Finding the strain along [001] under uniaxial stress that gives NiH2SO5 (C2/c) the wanted volume per atom

We seek the strain along [001] under uniaxial stress at which NiH2SO5 (C2/c) attains a volume per atom of 9.94 Å³ to within 0.01 Å³, determining it through PBE calculations in VASP 6.6.1. Calculations are available only at -1, 0, +1 and +2 %, so the answer has to be drawn from these settings.

A calculation at 0 % provides the starting value of 9.85 Å³.

The result so far was too low, and since stretching a crystal usually gives it more volume, the next run used +2 %, which gave 9.94 Å³. As this result falls within the tolerance around the target of 9.94 Å³, the search stopped at this point.